The aim is to find the share of Se replaced by S at which Na6ZnSe4 (P6_3mc) has a formation energy of -1.253 eV/atom, to within 0.002 eV/atom. The runs use r2SCAN in VASP. Only the settings 0, 25, 50, 87.5 and 100 % are available, so the search is limited to these values.

The first run, at 100 %, gives -1.260 eV/atom.

The value from the first run, made at the extreme setting, is too low. With only one direction left, we take 87.5 % next. The result is -1.253 eV/atom. That result is close enough to the target of -1.253 eV/atom, and we stop after two runs.